The aim of this numerical experiment is to find the biaxial strain in the (001) plane at which the volume per atom of GaIn2P3 (I-4m2) reaches 24.183 Å³, within 0.040 Å³, using SevenNet-0 calculations in SevenNet 0.13.0. Runs are available at -3, -2, -1 and 0 % and at no other setting.

A first calculation at 0 % gives a value of 24.432 Å³. As the current result is too high and stretching a crystal usually gives it more volume, the search continues on the side this indicates, with -2 %. That run gives 23.924 Å³. Drawing a straight line through the two most recent results, we estimate that the target is reached near -1.0 %. We therefore run at -1 %, the closest available setting, and obtain 24.181 Å³. This lies within the tolerance around the target of 24.183 Å³, so the search ends here after three runs.